### Which of the crystals that contain oxygen has the target minimum direct gap?

The aim is to find, among 15 crystals that contain oxygen, one whose minimum direct gap is 4.028 eV to within 0.100 eV. Each candidate is calculated in turn with r2SCAN, using the unnamed plane-wave code.

From earlier calculations, the formation energy is already known for every candidate:

| candidate | structure | formation energy (eV/atom) |
|---|---|---|
| SrTiO3 | R3c | -3.4592 |
| Sn2CO6 | C2 | -1.3369 |
| Si3Sn9O16 | C222 | -1.8275 |
| Ce3SnO8 | C2/m | -3.1225 |
| K3NbO8 | I-42m | -1.5367 |
| ZrGeO4 | Cmmm | -2.6572 |
| ThZr2O6 | C2/m | -3.8261 |
| Sc2O3 | R-3c | -3.8353 |
| ScAl3O6 | R-3 | -3.3195 |
| KLaZr2O6 | Pmm2 | -3.4859 |
| ZnSnO3 | C2/m | -1.7259 |
| Cs2CuAuO2 | C2/m | -1.0045 |
| Ba2TiPbO6 | Fm-3m | -2.6599 |
| LuScAlBiO6 | R3 | -2.9425 |
| TaBiO4 | Cmmm | -2.2342 |

In earlier results for crystals that contain oxygen, the ones whose formation energy is higher mostly have a minimum direct gap that is smaller, so the formation energy is a useful guide here.

To start, we calculate Ba2TiPbO6 and get 2.000 eV. That is too low, so a crystal with a lower formation energy is next: Sc2O3, whose formation energy is -3.8353 eV/atom. It gives 4.854 eV. A linear estimate based on the last two results gives a formation energy of roughly -3.4951 eV/atom. Among those left, KLaZr2O6 is closest at -3.4859 eV/atom. Its result is 4.010 eV. This is the crystal we were looking for, so the search stops here.